### Selection from crystals that contain lanthanum on the basis of longitudinal speed of sound

The task is to find which of 9 crystals that contain lanthanum has a longitudinal speed of sound of 5.8 km/s, to within 0.1 km/s. The longitudinal speed of sound is calculated for one candidate at a time with SevenNet-l3i5 in SevenNet.

The mean atomic mass of each candidate is already known and is listed below.

```
candidate         structure  mean atomic mass (u)
La2AsO2              I4/mmm                    77
LaTiAgO4               I4mm                    51
LaRe2SiC               Cmcm                   110
LaFeSe3    cubic perovskite                    86
La2MnSiO6               P-1                    46
La4B2N3O2                Cm                    59
LaYTa2O8                 C2                    60
La3SnO                Pm-3m                   110
LaAlGe               I4_1md                    80
```

Among crystals that contain lanthanum, a higher mean atomic mass has generally gone with a lower longitudinal speed of sound in earlier results, and the search is steered accordingly.

We began with LaYTa2O8, which gives 5.4 km/s. This is below the target, so a crystal with a lower mean atomic mass was chosen next: LaTiAgO4, whose mean atomic mass is 51 u. It gives 5.3 km/s. Contrary to the rule of thumb, LaTiAgO4 took the value further from the target, which shows that more than the mean atomic mass is involved. Next comes La2MnSiO6, chosen for its lower mean atomic mass of 46 u because the last result was too low, and it yields 5.9 km/s. This crystal meets the requirement, and no further candidates need checking.